Using PET-OMat-S in UPET, I calculate the elastic constant C33 of one candidate at a time, looking among 9 crystals that contain magnesium for a value of 52 GPa within 5 GPa. Known mean nearest-neighbour distances from earlier calculations, one per candidate:

```
candidate    structure  mean nearest-neighbour distance (Å)
MgZn2Se2S        P-3m1                               2.6500
Mg8Te3Se4S        P3m1                               2.6212
MgCd3            P-6m2                               3.0831
MgHfAg2Se4       P-3m1                               2.5301
Mg2Fe3Co3C2       P4mm                               2.0448
Mg2Zn5CdTe8        R3m                               2.7102
CaMgTeSe           R3m                               2.9142
MgPb3            P-6m2                               3.3401
Li5MgP          P4/mmm                               2.6444
```

Earlier results for crystals that contain magnesium show that those with a larger mean nearest-neighbour distance mostly have a lower elastic constant C33. I use this to guide the choice.

1. Starting with Mg2Zn5CdTe8, I obtain 75 GPa.
2. Above the target, so the next candidate should have a larger mean nearest-neighbour distance. CaMgTeSe, at 2.9142 Å, gives 81 GPa.
3. The run for CaMgTeSe goes against the tendency. Other factors besides the mean nearest-neighbour distance matter. To come down, the search turns to a larger mean nearest-neighbour distance: MgCd3 (mean nearest-neighbour distance 3.0831 Å) yields 49 GPa.

This is the crystal I was looking for, so the search ends here.